### Adjusting pressure to reach a set volume per atom for ZrCo2Si2 (I4/mmm)

For ZrCo2Si2 (I4/mmm), the pressure giving a volume per atom of 12.03 Å³ within 0.04 Å³ is sought by calculation (LDA, GPAW). Settings that can be run are limited to 0, 5, 10, 15 and 20 GPa.

At 0 GPa the first run gives 12.90 Å³.

Value too high at this point. Because pressure lowers the volume per atom, the correction points toward 10 GPa. Run at 10 GPa: 12.35 Å³.

A straight line through the last two runs reaches the target at about 15.8 GPa. Nearest available setting 15 GPa: 12.12 Å³.

Not yet far enough. Continuing in the same direction to 20 GPa gives 11.91 Å³.

The target 12.03 Å³ falls between the results of the neighbouring settings 15 GPa and 20 GPa. Neither is within tolerance. Best available: 15 GPa, 12.12 Å³. By linear interpolation the target would be reached near 17.1 GPa.